Which of 13 crystals that contain gallium reaches a band gap of 0.31 eV within 0.04 eV? We answer this by calculating each candidate in turn with PBEsol in Quantum ESPRESSO 7.5. The table lists the mean atomic mass of each candidate, which is already known.

| candidate | mean atomic mass (u) |
|---|---|
| Al4Ga4PN7 (Cm) | 32 |
| Ga4InSb2P3 (Cm) | 73 |
| GaIn2SbN4 (P3m1) | 60 |
| ScGaIn2As4 (P3m1) | 81 |
| Ga2CuAuO4 (P-6m2) | 58 |
| AlGa2InAs2P2 (Pm) | 62 |
| AlGaB2As4 (P-42m) | 52 |
| GaIn3BiAs3 (Amm2) | 106 |
| Ga2InAs3 (R3) | 80 |
| Al2GaBiAs2 (I-4m2) | 80 |
| GaGePbH (P3m1) | 88 |
| GaB3N4 (P-43m) | 20 |
| YGaN2 (P-4m2) | 47 |

The search draws on earlier results for crystals that contain gallium, in which the band gap is mostly smaller where the mean atomic mass is higher. For Ga2InAs3, the first candidate, we obtain a band gap of 0.00 eV. The result falls short of the target. We therefore pick Ga4InSb2P3, whose mean atomic mass is lower at 73 u, and obtain 0.31 eV. That matches the target of 0.31 eV, and the search stops after two runs.